A sequence of runs with GLLB-SC in GPAW 26.7.0 is carried out to identify the biaxial strain in the (0001) plane at which the minimum direct gap of Zr3Ge3N8 (R3) equals 4.092 eV within 0.020 eV. The geometries used here had been obtained beforehand by relaxation with r2SCAN. The settings considered here are restricted to -2, -1, 0, +1 and +2 %.

A first calculation at 0 % gives 3.877 eV. Since the value is too low and the direction of change is not yet known, a second calculation is carried out at -1 %, yielding 3.973 eV. A linear estimate from the last two runs places the target near -2.2 %. The closest setting available is -2 %, and it yields 4.079 eV. The target of 4.092 eV is thus reached at -2 %, with 4.079 eV.